Which share of P replaced by As gives GaIn2P3 (Imm2) a mean nearest-neighbour distance of 2.4054 Å? A deviation of up to 0.0030 Å is accepted. The mean nearest-neighbour distance is calculated with LDA in CP2K 2026.2. Calculations can be done for 0, 16.7, 50, 83.3 and 100 % and for no other setting.

Start at 50 %. This gives 2.4397 Å. The result lies above the target. Which way to move is not yet clear, so a second run follows at 0 %. It gives 2.4047 Å. This meets the target, 2.4054 Å, within the tolerance. The search took two runs. Between the runs, interpolation gives about 1.0 % for exactly 2.4054 Å.